## Finding a target transverse speed of sound among crystals of four elements

Among 11 crystals of four elements, we look for one whose transverse speed of sound is 3.8 km/s, to within 0.1 km/s. Each candidate is calculated separately with PET-OMAD-S+D3(BJ), using UPET.

From earlier calculations, the volume per atom of each candidate is already known. The values are listed below.

\begin{tabular}{lrr}
\hline
candidate & structure & volume per atom (Å³) \\
\hline
Mg2Cd2TeS3 & R3m & 24.93 \\
Y2ScGaN4 & P2/m & 12.05 \\
YSc2Al2N5 & Cm & 10.50 \\
Ga6SbAsP4 & Cm & 21.06 \\
Li2BiPO6 & R3 & 9.87 \\
Zn2SiGeSb4 & I-4 & 26.58 \\
Ga2In3AsP4 & Imm2 & 23.05 \\
Mg3Zn2Cd3S8 & Pm & 21.80 \\
Li2BiAsO6 & R3 & 10.64 \\
Al2Ga4P5N & C2 & 17.81 \\
Al2Ga4P3N3 & C222 & 14.66 \\
\hline
\end{tabular}

To choose among the candidates, we use a trend seen in earlier results for crystals of four elements: those with a larger volume per atom mostly show a lower transverse speed of sound. For Mg2Cd2TeS3, the first crystal we calculate, the transverse speed of sound is 1.9 km/s. That lies below the target, so we look for a smaller volume per atom. The choice is Al2Ga4P3N3, whose volume per atom is 14.66 Å³, and the result is 3.8 km/s. With this, the target of 3.8 km/s is met, and the search among the crystals ends.